The aim is to find the share of Zn replaced by Cd that gives MgZn5O6 (C2) a formation energy of -1.38 eV/atom, within 0.02 eV/atom. This is worked out with a series of calculations using SevenNet-0+D3(BJ) in SevenNet 0.13.0. Runs are possible at 0, 20, 60, 80 and 100 %, and at no other settings.

The search opens at 20 %, with a result of -1.60 eV/atom. The value is below the target, and it is not yet clear which way the setting should change. At 60 % the result is -1.45 eV/atom. Drawing a straight line through the last two results puts the target near 79 %. We take 80 %, the closest setting on offer, and get -1.38 eV/atom. That is within the tolerance, so the search ends here after three runs.